# Finding the pressure that gives Ti4Ni4Si3Ge (Pm) a chosen density

For Ti4Ni4Si3Ge (Pm), the task is to locate the pressure that gives a density of 6.25 g/cm³, with a tolerance of 0.03 g/cm³. The runs are done with MACE-MPA-0 in MACE 0.3.16. It is worth keeping in mind that the runs are limited to a fixed set of settings, namely 0, 4, 8, 12 and 16 GPa.

The first run, at 0 GPa, gives 5.99 g/cm³. Our current result is too low. We know from physics that pressure raises the density. This points to 4 GPa as the next setting, and the calculation gives 6.13 g/cm³. Drawing a straight line through the last two results, we expect the target near 7.4 GPa. We run the closest available setting, 8 GPa, and obtain 6.27 g/cm³. With this value inside the tolerance, the search is complete after three runs.

All of the runs discussed so far are collected in the following table in the order they were carried out.

| pressure (GPa) | density (g/cm³) |
|---|---|
| 0 | 5.99 |
| 4 | 6.13 |
| 8 | 6.27 |